Among 9 films that contain lutetium, which one has an ionisation energy of 5.255 eV to within 0.200 eV? I find out by calculating candidates one by one with LDA, in VASP 6.6.1. For each candidate, the table gives its band gap from earlier calculations.

| candidate | crystal structure | film | band gap (eV) |
|---|---|---|---|
| LuScAl2N4(110) | – | 8 Å, Lu at the surface | 0.684 |
| NaLuS2(11-20) | R-3m | 7.6 Å | 2.432 |
| LuScAlN3(010) | Imm2 | 4.5 Å | 0.879 |
| LaLuN2(110) | P4/mmm | 5.0 Å | 0.146 |
| LaLuO3(100) | Pnma | 11.8 Å | 3.215 |
| LuTaO4(010) | Pc | 15.1 Å | 3.695 |
| Li2LuCl5(100) | I4/m | 4.0 Å | 1.857 |
| LuAl3O6(0001) | – | 9 Å, Lu at the surface | 0.795 |
| LuScO3(11-20) | P3m1 | 3.4 Å | 2.958 |

Among films that contain lutetium, a larger band gap has mostly gone with a higher ionisation energy in earlier results. I let this guide which candidate to try.

For LaLuO3(100), the first candidate, the result is 5.631 eV.

Too high. I therefore pick LuScO3(11-20), whose band gap is smaller at 2.958 eV, and obtain 5.289 eV.

The search is complete after two runs, since this is the crystal sought.